This record follows a search for the strain along [0001] under uniaxial stress that brings the volume per atom of InNi (P6/mmm) to 16.71 Å³, within 0.02 Å³. All runs used PET-OMAD-S in UPET 0.3.1. Results can be looked up for the settings -1.2, 0, +1.2 and +2.4 %, but not for any intermediate setting.

We start at 0 %, which gives 16.81 Å³.

We know that stretching a crystal usually gives it more volume. With the value too high, the next run uses -1.2 % and gives 16.70 Å³.

This meets the target within the tolerance. In total the search took two runs.

Between the runs, the value should pass exactly 16.71 Å³ at about -1.09 %, judging by interpolation.